**Screening crystals of space group Imm2 for maximum atomic spin moment**

Calculations with WC in FLEUR MaX-R8.1, carried out for one candidate at a time, are used to find which of 11 crystals of space group Imm2 has a maximum atomic spin moment of 1.79 μB within 0.10 μB. The crystal structures were relaxed beforehand with PBEsol. From earlier calculations, the candidates have the following values of density of states near the Fermi level.

| candidate | DOS within 0.2 eV of the Fermi level (states/eV per atom) |
|---|---|
| Ni3Pd | 1.9 |
| FeCoPd | 1.1 |
| FeCoNi | 1.1 |
| FeNiPt | 0.9 |
| Co3Pd | 0.9 |
| FeCoPt | 1.1 |
| CoNiCu2 | 1.1 |
| TaCo2Ru2W | 1.4 |
| FeNiPd | 0.7 |
| TaCo2Ru2Mo | 1.5 |
| AlCo2Cu2 | 0.7 |

Among crystals of space group Imm2, a higher density of states near the Fermi level has in earlier results mostly gone together with a smaller maximum atomic spin moment, and the selection follows this relation.

TaCo2Ru2W is taken first and gives 0.27 μB. The value lies below the target. The search therefore moves to Co3Pd, with a lower density of states near the Fermi level of 0.9 states/eV per atom, and obtains 1.78 μB. The calculation for Co3Pd gives 1.78 μB, which meets the target of 1.79 μB. The search required two runs.